# Finding the biaxial strain in the (0001) plane that gives WS2 (P6_3/mmc) a target minimum direct gap

We run VASP with PBE+D3(BJ) at several values of the biaxial strain in the (0001) plane until the minimum direct gap of WS2 (P6_3/mmc) lies within 0.030 eV of 1.766 eV. Runs are possible only at 0, +1.2, +2.4 and +3.6 %, and the search therefore stays within this set.

We begin with a run at 0 %. It gives 1.835 eV.

With the first setting at the edge of the range and its value too high, the search has only one direction to go. It proceeds to +1.2 %, which gives 1.676 eV. The search ends without a match. Settings 0 % and +1.2 % sit next to each other and their results enclose 1.766 eV, yet both miss the tolerance. The nearer one is 0 % at 1.835 eV. Interpolating linearly between them gives roughly +0.5 %.